The question here is which pressure sets the density of Sr2ZrTiO6 (I4/m) to 5.38 g/cm³, within 0.01 g/cm³, and we answer it with rigid-ion Morse calculations in LAMMPS. Calculations are possible at 0, 1.5, 3 and 6 GPa and at no intermediate or further settings.

We start at 1.5 GPa and obtain 5.25 g/cm³. The current result is too low. It is known that pressure raises the density. The search accordingly steps to 3 GPa, where the value becomes 5.29 g/cm³.

A straight line through the two latest results crosses the target near 6.4 GPa. We therefore calculate at 6 GPa, the nearest setting, and get 5.38 g/cm³. This is close enough to the target of 5.38 g/cm³, which ends the search after three runs.

All runs discussed above appear below, listed in the order in which they ran.

```
pressure (GPa)  density (g/cm³)
1.5                        5.25
3                          5.29
6                          5.38
```